# The pressure that gives LiCl (rock salt) a chosen band gap

At which pressure does the band gap of LiCl (rock salt) reach 6.833 eV? A deviation of 0.010 eV is allowed. The runs use PBE in Quantum ESPRESSO. The settings at which a calculation may be performed are restricted to 0, 2, 4 and 6 GPa.

At 0 GPa, the first run yields 6.259 eV. The first value was too low. It came from a setting at the end of the range. Every other setting lies on the same side. We try 2 GPa and get 6.584 eV.

Draw a straight line through the last two results. It meets the target near 3.5 GPa. The closest setting is 4 GPa, which gives 6.827 eV. The target is 6.833 eV, and this is within the tolerance. We stop here.